At which pressure does the mean nearest-neighbour distance of Al2Ga2GeO8 (C2/m) come to 1.8421 Å, within 0.0009 Å? We answer this with calculations using PET-OMAD-S in UPET. Calculations were possible only at 0, 1.5, 3 and 6 GPa.

The search begins at 0 GPa, with a result of 1.8468 Å.

The value so far is too high. Since pressure usually brings the atoms closer together, the next setting should lie on the side that corrects this, so we try 1.5 GPa, which gives 1.8419 Å.

That is close enough to the target of 1.8421 Å, and the search stops after two runs.